### Which of the crystals of space group Pm has the wanted mean nearest-neighbour distance

I wanted one of 8 crystals of space group Pm with a mean nearest-neighbour distance of 2.549 Å, within 0.020 Å. The candidates were calculated one by one with SevenNet-0 in SevenNet 0.13.0. For each candidate, the mean atomic mass is already available:

| candidate | mean atomic mass (u) |
|---|---|
| Ga2In2SbP3 | 73 |
| Al5CoCuPt2Ir | 84 |
| Zr3HfSi4 | 71 |
| AlGa3As3N | 59 |
| CaZnCd2O4 | 49 |
| Hf5GeN8 | 77 |
| AlGa2BN4 | 29 |
| Co3PdSi2Ge2 | 61 |

Earlier results for crystals of space group Pm show that a higher mean atomic mass mostly goes with a larger mean nearest-neighbour distance, so that's a useful guide for picking the next candidate.

First up: AlGa3As3N, with a mean nearest-neighbour distance of 2.217 Å. Since the result is below the target, I picked a crystal with a higher mean atomic mass, Hf5GeN8 with 77 u, and got 2.007 Å. Hf5GeN8 went in the opposite direction to what the mean atomic mass suggested, so the mean atomic mass is only a rough guide. Since the result is below the target, I picked a crystal with a higher mean atomic mass, Al5CoCuPt2Ir with 84 u, and got 2.559 Å. This one meets the target of 2.549 Å, so the search ends here after three runs.